We searched among 12 crystals that contain aluminium for one with a minimum direct gap of 1.58 eV, within 0.10 eV, calculating the minimum direct gap with HISS in the unnamed plane-wave code for one candidate at a time. The crystal structures used in these calculations had been relaxed beforehand with r2SCAN. For all candidates, the mean atomic mass is available in advance and is summarized below.

```
candidate           mean atomic mass (u)
AlP (P4_2/mnm)                     28.98
AlIn2P3 (P3m1)                     58.26
Al3In2As2P3 (R3m)                  55.34
Al3InAs4 (Amm2)                    61.93
LuAl2InO6 (P4/mmm)                 43.97
Sc2AlIn2N5 (C2/m)                  41.66
AlAgS2 (P3m1)                      49.74
MgAl2O4 (spinel)                   20.32
Al2In2BiP3 (Amm2)                  73.19
Al2PN (Pmn2_1)                     24.74
AlAgO2 (P6_3/mmc)                  41.71
Al2In2SbP3 (Amm2)                  62.29
```

Since earlier results for crystals that contain aluminium show that a smaller minimum direct gap is mostly found where the mean atomic mass is higher, the search was directed accordingly.

For the first candidate, Al3In2As2P3, we obtain a minimum direct gap of 2.23 eV. This is above the target, so we turned to a crystal with a higher mean atomic mass, namely Al3InAs4 (61.93 u), which gives 2.20 eV. The value exceeds the target, and we therefore selected Al2In2SbP3, whose mean atomic mass of 62.29 u is higher. Its calculation gives 1.62 eV. Its value matches the target of 1.58 eV within the tolerance, so this is the crystal that was sought.